**Volume per atom across crystals of space group Immm that contain antimony: a screening study**

Which of the 9 crystals of space group Immm that contain antimony reaches a volume per atom of 22.54 Å³, within 0.30 Å³? To answer this, PET-OMAD-S calculations in UPET are run for one candidate at a time. Each candidate's mean atomic mass, known beforehand, appears in the table below.

| candidate | mean atomic mass (u) |
|---|---|
| AlSb | 74 |
| Ca3Zn4Sb4 | 79 |
| InSb | 118 |
| GaBSbAs | 69 |
| Li9Bi2Sb | 50 |
| BiSbSe3 | 114 |
| Sn3SbAs2 | 105 |
| BiSbTe3 | 143 |
| Li9BiSb2 | 43 |

The choice draws on earlier results for crystals of space group Immm that contain antimony: those with a higher mean atomic mass mostly show a larger volume per atom.

1. Starting with Li9Bi2Sb, the calculation gives 17.93 Å³.
2. The value lies below the target, so the search turns to a higher mean atomic mass and takes Ca3Zn4Sb4, at 79 u. This gives 23.74 Å³.
3. According to a straight line through the last two points, a mean atomic mass of about 73 u should meet the target. The closest remaining choice, AlSb at 74 u, gives 22.37 Å³.

With this result, the crystal sought has been found.